One candidate at a time, the volume per atom of 12 crystals that contain iron is calculated with CHGNet 0.3.0 in the chgnet package until one comes to 12.718 Å³ within 0.300 Å³.

Listed below is the mean atomic mass of each candidate, known beforehand.

```
candidate    structure  mean atomic mass (u)
FeSb         NiAs type                 88.80
FeNiB2          Pmn2_1                 34.04
Fe7Co4Ni3       P4/mmm                 57.34
Ba4FeNiO8           Pc                 56.56
Fe2NiPt           Pmm2                 91.37
BiFeO3            P4mm                 62.56
FeO          rock salt                 35.92
MnFe2Pd4Pt5       Pmm2                130.64
FeRuSb2O6           R3                 49.64
La2AlFeO6       P4/mmm                 45.66
AlFe2O4         spinel                 28.95
FeSbO4          I4_1md                 40.27
```

The choice is guided by earlier results for crystals that contain iron: where the mean atomic mass is higher, the volume per atom is mostly larger too.

Candidate one is MnFe2Pd4Pt5: 14.894 Å³.

That is too high. The next candidate has a lower mean atomic mass: Fe2NiPt (91.37 u), which gives 12.521 Å³.

This crystal is the one sought, and the search ends.